**Finding the biaxial strain in the (100) plane that gives Sr2TiSnO6 (I4/m) its target minimum direct gap**

This part of the work searches over biaxial strain in the (100) plane for Sr2TiSnO6 (I4/m) until its minimum direct gap matches 3.09 eV to within 0.01 eV, using LDA calculations in SIESTA. Runs are only possible at -1.5, -1, -0.5 and 0 %.

The first run, at 0 %, gives 3.05 eV. A value that is too low from the very end of the range narrows things down to one side. Our next run therefore used −1 %, and it returned 3.14 eV.

Drawing a straight line through the last two results puts the target near −0.44 %. We ran the closest available setting, −0.5 %, and got 3.09 eV. That result falls inside the tolerance, which completes the search.